The biaxial strain in the (111) plane that gives AgBr (rock salt) a chosen in-plane stress

At which biaxial strain in the (111) plane does the in-plane stress of AgBr (rock salt) reach 0.20 GPa? A deviation of 0.04 GPa is allowed. The runs use PBEsol in ABINIT. The settings at which a calculation may be performed are restricted to -1, -0.5, +0.5 and +1 %.

The search begins at +1 %. There the value is 0.35 GPa. So far the result was too high. It is known that more stretching needs more tensile stress. That pointed to -0.5 % as the next setting. The run gave -0.18 GPa.

A linear estimate from the last two runs points to about +0.58 %. The run at +0.5 % is the nearest possible. Its value is 0.18 GPa. The value is close enough to the target. No further runs are needed.